For YSc2InN4 (Pmm2), the aim is a density of 5.971 g/cm³, within 0.020 g/cm³, and the biaxial strain in the (001) plane needed for it is sought through calculations with PBEsol in VASP 6.6.1. Runs could be performed at -2, -1, 0, +1 and +2 % and at no other settings.

A first calculation at 0 % gives 5.880 g/cm³. Here the value was too low, and stretching a crystal usually lowers its density. The next setting chosen on that basis was -2 %, giving 6.049 g/cm³. Drawing a straight line through the last two results puts the target near -1.1 %, so the next run is at -1 %, the closest setting available. It gives 5.965 g/cm³. The result falls within the tolerance, which concluded the search.